Locating the biaxial strain in the (001) plane at which Pb2SeS (P4/mmm) attains a prescribed in-plane stress

The question here is at which biaxial strain in the (001) plane the in-plane stress of Pb2SeS (P4/mmm) reaches -3.70 GPa, within 0.30 GPa, and calculations with PBE in VASP 6.6.1 are used to answer it. The search is confined to the settings -2.4, -1.2, +1.2 and +2.4 %, since these are the only ones at which a run can be made.

The first run, at -1.2 %, gives -1.68 GPa. It is known that more stretching needs more tensile stress. With the current value too high, this fixes the side on which the search must continue, and the run with -2.4 % returned -3.66 GPa. The value is within the tolerance, so the search stops at this point.